Among 14 crystals of space group C2, the aim is a mean nearest-neighbour distance of 2.158 Å (tolerance 0.040 Å). Candidates are calculated one by one using SevenNet-0 in SevenNet 0.13.0. Known values of mean atomic mass for the candidates are as follows.

| candidate | mean atomic mass (u) |
|---|---|
| ZrSi2O6 | 27 |
| HfSi2O6 | 37 |
| AgAu2Pt3 | 181 |
| Al4N3F3 | 21 |
| Zn2BeHgTe4 | 106 |
| Zr2Hf2TiAlN6 | 58 |
| Ga2CuAgTe2Se2 | 91 |
| Al2Ga2As3N | 54 |
| TiSi2O6 | 22 |
| HfTiSi2Ge2 | 71 |
| HfCdSi2O7 | 42 |
| Ti2SiO6 | 24 |
| YScTaNbO8 | 45 |
| Si6GeSnO16 | 26 |

Earlier results for crystals of space group C2 show that a higher mean atomic mass mostly goes with a larger mean nearest-neighbour distance, which guides the choice of candidates.

Starting with TiSi2O6, we obtain a mean nearest-neighbour distance of 1.651 Å. The value is too low. Next comes HfTiSi2Ge2, with a higher mean atomic mass of 71 u, giving 2.623 Å. The last two results, joined by a straight line, point to a mean atomic mass of roughly 48 u. YScTaNbO8, with 45 u, is nearest among those left and returns 1.970 Å. From a straight line through the latest two points, the target corresponds to a mean atomic mass of about 52 u. We calculate Al2Ga2As3N (54 u), the closest match, and obtain 2.180 Å. After four runs, this crystal is identified as the one sought.